Using LDA in GPAW, we look for the share of Pb replaced by Mg at which PbSe (rock salt) has a density of 4.32 g/cm³, give or take 0.20 g/cm³. Runs are limited to 0, 25, 50, 75 and 100 %, and no other setting can be chosen.

The first run, at 25 %, gives 7.69 g/cm³. This is above the target, and one run does not show which way to go, so a second run is made at 75 %. It gives 5.58 g/cm³. We moved in the right direction but are not there yet. Going further, to 100 %, gives 4.37 g/cm³. Since this is close enough to 4.32 g/cm³, within the tolerance, no further runs are needed. The search took three runs in total.